Adjusting biaxial strain in the (0001) plane to reach a specified density in TaMoSiC (R3m)

For TaMoSiC (R3m), the biaxial strain in the (0001) plane is varied until the density comes to 9.67 g/cm³, within 0.01 g/cm³. The calculations use r2SCAN in GPAW 26.7.0. No settings other than -0.8, 0, +0.8 and +1.6 % can be run.

The search begins at 0 %, which gives 9.73 g/cm³. The search moves to +1.6 %, because the value is too high and stretching a crystal usually lowers its density. At +1.6 % the result is 9.62 g/cm³. A straight line through the last two runs reaches the target at about +0.87 %. The nearest available setting is +0.8 %, which gives 9.67 g/cm³. This matches the target within tolerance. Three runs in total.